### Which of the crystals of space group Pnma has the wanted maximum atomic spin moment

Search over 15 crystals of space group Pnma for a maximum atomic spin moment of 3.03 μB, within 0.20 μB. Method: PBE+U. Program: VASP. One candidate per run. Volume per atom for each candidate, from earlier calculations:

```
candidate,volume per atom (Å³)
EuRuSi,19.18
VCrPbO4,11.97
EuHfS3,23.15
KVMnO4,14.52
NaFeCuO2,12.56
CoTeO3,12.35
Eu2ReB2,21.66
TlFeNiO4,11.76
Eu2BN2F,17.47
EuHfSe2S,25.26
CaCoGeO4,13.26
Gd3ZnGe2,24.19
Gd3CoGe2,23.20
Gd3PtGe2,24.42
EuBrCl,27.92
```

The choice follows a trend seen in earlier results for crystals of space group Pnma. There, a larger volume per atom mostly means a larger maximum atomic spin moment.

Run 1 is Eu2BN2F. Its maximum atomic spin moment comes out as 6.73 μB. This is too high. The next candidate is VCrPbO4, whose volume per atom is smaller, at 11.97 Å³. It gives 3.00 μB. This is the one that was looked for, with the target of 3.03 μB met.